This search covers 13 crystals that contain copper. The goal is an entropy at 298 K of 35.6 J/(K·mol of atoms), within 0.6 J/(K·mol of atoms). Each candidate is calculated in turn with PET-OMAD-S in UPET 0.3.1.

The mean atomic masses of all candidates are known in advance. They are shown below.

```
candidate           mean atomic mass (u)
AlCuRh2 (P4/mmm)                    74.1
CuBTe2 (I-42d)                      82.4
Sc4Cu3Ru (Im-3m)                    58.9
Al2CuAu (P2/m)                      78.6
ZrAlCu2 (Heusler)                   61.3
CuIr (WC type)                     127.9
Cu2Pt (Immm)                       107.4
LiCu3 (Cu3Au type)                  49.4
InCuTe2 (I-42d)                    108.4
GaInCu2Se4 (I-4)                    78.4
TiAlCu (P3m1)                       46.1
Hf2Cu (I4/mmm)                     140.2
Sr2CuO3 (Immm)                      47.8
```

Among crystals that contain copper, a higher mean atomic mass usually goes with a higher entropy at 298 K. The search uses this to pick the next candidate.

1. Candidate one is Sc4Cu3Ru. Its calculated entropy at 298 K is 34.1 J/(K·mol of atoms).
2. This is too low. So a crystal with a higher mean atomic mass is next: ZrAlCu2, with 61.3 u. It gives 34.0 J/(K·mol of atoms).
3. ZrAlCu2 did not follow the tendency. Its result is further from the target. The mean atomic mass is not the whole story, and the search goes on. Since the result was too low, we chose AlCuRh2, with a higher mean atomic mass (74.1 u). Its result was 29.0 J/(K·mol of atoms).
4. This goes against the rule of thumb. AlCuRh2 moved the result away from the target. Factors other than the mean atomic mass play a part. Since the value was below the target, we chose a crystal with a higher mean atomic mass. The choice was InCuTe2, at 108.4 u, which gave 44.0 J/(K·mol of atoms).
5. A straight line through the last two results puts the target at a mean atomic mass of about 89.2 u. Of the crystals left, CuBTe2 comes nearest, with 82.4 u. It gives 31.0 J/(K·mol of atoms).
6. The value is too low. The next crystal, Cu2Pt, has a higher mean atomic mass of 107.4 u. The result is 35.8 J/(K·mol of atoms).

This crystal reaches 35.6 J/(K·mol of atoms) within the tolerance. The search stops here.